The question is which biaxial strain in the (0001) plane gives Sr2CaO3 (P-3m1) a maximum zone-centre phonon frequency without LO shift of 408 cm⁻¹, within 2 cm⁻¹. It was answered by calculations with SevenNet-0 in SevenNet. Calculations are available only at the following settings: -2.4, -1.2, 0, +1.2 and +2.4 %.

At 0 %, the starting point, the result is 418 cm⁻¹. The result lies above the target. To learn which way to move, a second run was made at +1.2 %, and it gives 409 cm⁻¹. That is close enough to the target of 408 cm⁻¹, and the search ends.